The question is at which share of Br replaced by Cl the bulk modulus of CsScBr3 (cubic perovskite) reaches 38 GPa, within 1 GPa. Calculations with PBEsol in GPAW answer it. The only settings that can be computed are 0, 33.3, 66.7 and 100 %.

The search starts at 0 %. The result is 33 GPa.

The first run was made at a setting at one end of the range, and its value was too low, so only settings on one side remain. The next run therefore uses 33.3 %, which gives 35 GPa.

The change was in the right direction. It was too small. A run further on, at 100 %, gives 41 GPa.

The last two runs define a straight line. That line meets the target at about 67 %. The next run is at the nearest available setting, 66.7 %, and gives 38 GPa.

This value is close enough to 38 GPa. The search ends after four runs.